The task is to find a biaxial strain in the (001) plane for SiO2 (rutile). At that biaxial strain in the (001) plane, the volume per atom should be 8.432 Å³, within 0.040 Å³. Calculations with PBE in VASP answer this. The settings at which a calculation may be performed are restricted to -3, -1.5, 0, +1.5 and +3 %.

The first result is 8.046 Å³. It comes from the run at 0 %. So far the result was too low. It is known that stretching a crystal usually gives it more volume. That pointed to +3 % as the next setting. The run gave 8.418 Å³. The value is close enough to the target. No further runs are needed.